To find the thickness of a film with (111) faces that gives Rb2Se (antifluorite) a minimum direct gap of 2.778 eV (within 0.005 eV), I ran a series of HSE06@PBE calculations in GPAW. For the structures themselves, a relaxation with PBEsol was done first, and these calculations start from it. Runs can be set up at 4.6, 9.2, 13.8 and 18.4 Å, but not at any setting other than these.

At 4.6 Å the result is 2.686 eV. At an end of the range, the first value was too low. There is nothing further out to try, so the search steps inward to 13.8 Å, where the value is 2.765 eV. The direction was right, but the step was too short. At 18.4 Å the result is 2.781 eV. That is within the tolerance, so 18.4 Å is the answer, with a value of 2.781 eV. The search took three runs.

The full list of runs, in the order they were carried out, is below.

```
thickness (Å)  minimum direct gap (eV)
4.6                              2.686
13.8                             2.765
18.4                             2.781
```